### Tuning the band gap of ZnHgS2 (P2) by changing the strain along [001] under uniaxial stress

In this example we wanted to know at which strain along [001] under uniaxial stress the band gap of ZnHgS2 (P2) reached 0.569 eV, within 0.005 eV. We answered this with PBE calculations in SIESTA 5.4.2. The structures used here came from an earlier relaxation with PBEsol. We could only run calculations at -2.4, -1.2, 0, +1.2 and +2.4 %, so we limited the search to these settings.

Our first run was at -1.2 %. It gave 0.590 eV. We were above the target and did not yet know the direction, so we tested -2.4 %. The result was 0.606 eV. Using a linear estimate from the last two runs, we expected the target at about +0.4 %. The run at 0 %, the nearest available setting, gave 0.570 eV. Since this was close enough to the target of 0.569 eV, no further runs were needed.

To review the procedure, the table below shows every run in the order in which it was performed.

<table>
<tr><th>strain (%)</th><th>band gap (eV)</th></tr>
<tr><td>-1.2</td><td>0.590</td></tr>
<tr><td>-2.4</td><td>0.606</td></tr>
<tr><td>0</td><td>0.570</td></tr>
</table>